The aim was to find the biaxial strain in the (110) plane at which Li2S (antifluorite) has a maximum zone-centre phonon frequency without LO shift of 371.5 cm⁻¹, to within 0.8 cm⁻¹, using PET-MAD-S 1.6 calculations in UPET. Calculations are available only at -1.5, 0, +1.5 and +3 %, so the answer is limited to these settings.

Starting at +1.5 %, we obtain 369.1 cm⁻¹. That falls short of the target. To learn which way to move, we ran a second calculation at +3 %, with a result of 363.7 cm⁻¹. That step went the wrong way, so we moved to 0 %, on the other side, which gives 373.1 cm⁻¹. Since the target of 371.5 cm⁻¹ lies between the results for 0 % and +1.5 %, which are neighbours among the available settings, and neither is within the tolerance, the search finds no suitable setting. The best is 0 % with 373.1 cm⁻¹. A straight line through both results meets the target near +0.6 %.

For reference, the runs just described are summarised below in the order in which they were performed.

| strain (%) | max. phonon at Γ, no LO shift (cm⁻¹) |
|---|---|
| 1.5 | 369.1 |
| 3 | 363.7 |
| 0 | 373.1 |